Tuning the density of states near the Fermi level of NiRu (R-3m) through the biaxial strain in the (0001) plane

To find the biaxial strain in the (0001) plane at which NiRu (R-3m) has a density of states near the Fermi level of 1.511 states/eV per atom, within 0.004 states/eV per atom, a series of optB88-vdW calculations was run in SIESTA 5.4.2. Only the settings 0, +1, +2 and +3 % were available for the runs.

A first calculation at 0 % returns 1.423 states/eV per atom. The opening run sat at one end of the available settings, and the value it produced was too low. The remaining candidates all lie on one side, so +2 % comes next. Its result is 1.478 states/eV per atom. From the last two runs, a linear estimate puts the target at about +3.2 %. The closest setting available is +3 %, and there the result is 1.509 states/eV per atom. Since this falls within the tolerance, the search is finished.